For Hg2GeSnO5 (P3m1), the aim is a lattice parameter a of 3.067 Å within 0.001 Å. The pressure is varied, and each setting is calculated with PBE+D3(BJ) in VASP. The calculations are restricted to the following settings: 0, 1.5, 3 and 4.5 GPa.

A first calculation at 4.5 GPa gives a value of 3.058 Å. With the value too low, the choice of the next setting follows from the fact that pressure usually shortens the lattice parameters. Accordingly, 3 GPa is tried next, and it yields 3.067 Å. The result is close enough to the target of 3.067 Å, and the search stops after two runs.